Searching crystals that contain antimony for a wanted volume per atom

I looked for a crystal among 12 crystals that contain antimony whose volume per atom is 18.833 Å³, allowing 0.400 Å³ either way, using LDA in CP2K on one candidate at a time.

I already have the mean atomic mass for all candidates, as follows.

| candidate | structure | mean atomic mass (u) |
|---|---|---|
| Sb2S3 | P-3m1 | 67.94 |
| GaBSbP | P3m1 | 58.32 |
| InSb | NiAs type | 118.29 |
| Ge2Sb2Te5 | P-3m1 | 114.09 |
| Ga2In4Sb3P3 | C2 | 88.08 |
| GaSb3As3P | Pmm2 | 86.34 |
| In4Sb3As | P-4m2 | 112.44 |
| GeSnSb4Te4S4 | Cm | 94.07 |
| AlGa2BSb4 | R3m | 83.03 |
| Mg4GaSb | R-3m | 48.12 |
| SiSnSbN | P3m1 | 70.64 |
| Mn2SbAs | P-6m2 | 76.64 |

The choice is guided by earlier results for crystals that contain antimony, where a higher mean atomic mass has mostly come with a larger volume per atom. The first candidate is Ge2Sb2Te5, and its volume per atom comes out as 28.773 Å³. That is too high, so I take a crystal with a lower mean atomic mass: GaBSbP, with 58.32 u. It gives 18.580 Å³. This is the crystal I was looking for.